Question: which of 12 crystals of space group I-4m2 has a density of 4.475 g/cm³, within 0.300 g/cm³? We calculate the density with r2SCAN in VASP 6.6.1, one candidate at a time. Each candidate with its mean atomic mass, which we already have:

| candidate | mean atomic mass (u) |
|---|---|
| BaSrCu4O4 | 54.31 |
| NbAlO4 | 30.65 |
| Au4BrN | 146.97 |
| SiSn | 73.40 |
| CaMgNF | 24.35 |
| Si4Ge5Sn | 59.42 |
| Y2GeTe4 | 108.69 |
| Al2InAs2N | 55.44 |
| Zn4CuO5 | 40.51 |
| PbBiSbTe4 | 149.76 |
| InSi | 71.45 |
| Hf2NbMoN4 | 75.23 |

For crystals of space group I-4m2, earlier results point one way: a higher mean atomic mass mostly comes with a higher density. The choice of candidate follows this.

First candidate: Y2GeTe4. Its density comes out at 5.547 g/cm³.

Since that is too high, we pick a crystal with a lower mean atomic mass, namely Hf2NbMoN4 at 75.23 u. It gives 11.371 g/cm³.

Hf2NbMoN4 moves us away from the target instead of toward it. The mean atomic mass alone does not settle it. We go on searching. Since that is too high, we pick a crystal with a lower mean atomic mass, namely CaMgNF at 24.35 u. It gives 3.017 g/cm³.

A straight line through the last two results puts the target at a mean atomic mass of about 33.23 u. Of the candidates left, NbAlO4 comes nearest, at 30.65 u, and gives 4.462 g/cm³.

This is the crystal that was sought, with a value matching 4.475 g/cm³.